The task for Mg3BN3 (P4/mmm) is to find the strain along [001] under uniaxial stress that brings its minimum direct gap to 0.97 eV, within 0.01 eV, using r2SCAN calculations in VASP. Available settings for the runs: 0, +0.5, +1 and +1.5 %, and no others.

Run 1, at 0 %, comes out at 0.84 eV. Undershoot on run one, taken at the limit of the settings. Moving inward to +0.5 %, the value is 0.89 eV.

Fitting a straight line to the last pair of runs points to about +1.30 %. At +1.5 %, the nearest setting on offer, the result is 0.98 eV. Close enough to 0.97 eV. Done after three runs.